Picking a crystal from the point defects in crystals that contain hafnium by its change in volume per atom

Target: a change in volume per atom of -3.159 %, within 0.100 %, among 8 point defects in crystals that contain hafnium. Calculations are PBE+D3(BJ) in the unnamed code, one candidate per run. The distance to the site's neighbours for every candidate is known from previous runs. Here they are:

```
candidate    crystal structure                      defect  mean distance to neighbours (Å)
HfTiSe2S2                 P2/m                      25% As                           2.6252
HfTiCl8                     P2  Se-doped, cell of 30 atoms                           2.6571
Hf3TeSe4S                 P3m1  Br-doped, cell of 36 atoms                           2.7650
ZrHf2Se5S                 P3m1  Sc-doped, cell of 63 atoms                           2.6848
ZrHf3Se3S5                  Cm   V-doped, cell of 24 atoms                           2.4733
Hf2Sn2Se3S5                 Cm   N-doped, cell of 24 atoms                           2.0637
HfTaSeS3                  P3m1  Nb-doped, cell of 24 atoms                           2.4788
Hf2TiSe6                 P-3m1  Nb-doped, cell of 36 atoms                           2.6144
```

From what I have seen before for point defects in crystals that contain hafnium, the distance to the site's neighbours and the change in volume per atom tend to rise together. I pick candidates on that basis. Candidate 1 is Se-doped HfTiCl8. Result: 0.143 %. To bring the value down I chose N-doped Hf2Sn2Se3S5, whose distance to the site's neighbours of 2.0637 Å is smaller. Its result is -3.131 %. This is within tolerance, so the search ends here after two runs.